Progress on a search of crystals that contain tin by minimum direct gap

Which of the 15 crystals that contain tin reaches a minimum direct gap of 2.2 eV, within 0.2 eV? We answer this by calculating candidates one at a time with r2SCAN in the unnamed plane-wave code.

The table below lists the mean nearest-neighbour distance of each candidate, taken from earlier calculations.

```
candidate                  mean nearest-neighbour distance (Å)
Si2GeSn (P31m)                                            2.43
SnSiO4 (C2/m)                                             1.69
Hf4SiGeSn2O16 (P-4m2)                                     1.86
SrSnO3 (cubic perovskite)                                 2.20
SiGeSnN4 (Cm)                                             1.90
LiTiSnBiO6 (R3)                                           2.02
GeSn3O8 (Pmmm)                                            1.99
Sc2SiSnO7 (Cm)                                            1.82
SrHf2SnO6 (Amm2)                                          2.10
HfSnS4 (I-4)                                              2.40
ZnSn2Pb3Te6 (C2/m)                                        3.03
MgZnSn2O6 (R3)                                            2.03
ZnSnF6 (R-3)                                              1.98
BaSnP2O8 (C2/m)                                           1.68
TiSn3O8 (Immm)                                            2.00
```

For crystals that contain tin, previous results suggest that the mean nearest-neighbour distance and the minimum direct gap tend to move in opposite directions: a larger mean nearest-neighbour distance mostly means a smaller minimum direct gap. The search makes use of this. The first candidate is ZnSn2Pb3Te6, and its minimum direct gap comes out as 0.6 eV. That is too low, so the next candidate should have a smaller mean nearest-neighbour distance. We chose HfSnS4, whose mean nearest-neighbour distance is 2.40 Å, and it gives 2.1 eV. This time the result is within the tolerance: HfSnS4 has 2.1 eV, found after two runs.